Our task is to find the share of Zr replaced by Hf for which the band gap of BaZrO3 (cubic perovskite) comes to 3.14 eV, allowing a deviation of 0.02 eV. The calculations are done with PBEsol in VASP. Only a fixed set of settings is available for the runs, namely 0, 25, 50 and 75 %.

At 0 %, the starting point, the calculation yields 3.11 eV. With the starting setting at one extreme and its result too low, the remaining options all lay in one direction. Following that direction, 25 % was run next and gave 3.19 eV. We were not able to reach the target within the tolerance. It lies between the results for 0 % and 25 %, two neighbouring settings, and no setting exists between them. The best we can report is 0 %, with 3.11 eV. A linear estimate places the target of 3.14 eV at about 9 %.